Calculations with PET-OMAD-S in UPET serve to find the biaxial strain in the (0001) plane that brings the strain normal to the plane of Zn4CdTeS4 (R3m) to −0.66 %, to within 0.10 %. Calculations are available only at -2, -1, +1 and +2 %, so the answer must be chosen from these settings.

At −1 %, the starting point, the result is 0.73 %. It is known that a crystal that is stretched in a plane usually gets thinner across it. The present value is too high, so the search moves to +1 % and obtains −0.64 %. This meets the target of −0.66 % within the tolerance, and no further runs are needed.